At what pressure does C (diamond) reach a density of 3.61 g/cm³, within 0.01 g/cm³? I addressed this with a series of LCBOP calculations in LAMMPS 22 Jul 2025. Calculations can be carried out only at the following settings: 0, 4, 8 and 12 GPa.

The initial calculation at 0 GPa resulted in 3.52 g/cm³. Given that pressure raises the density, and that the value so far was too low, the appropriate next setting was 8 GPa. At this setting I found 3.58 g/cm³. From a linear estimate through the last two points, the target should lie at roughly 12.0 GPa. I chose 12 GPa as the nearest available setting, which gave 3.61 g/cm³. This is close enough to 3.61 g/cm³ to fall within the tolerance, so no further runs were needed.

For reference, I give every run in the following table, in the order in which it was performed.

| pressure (GPa) | density (g/cm³) |
|---|---|
| 0 | 3.52 |
| 8 | 3.58 |
| 12 | 3.61 |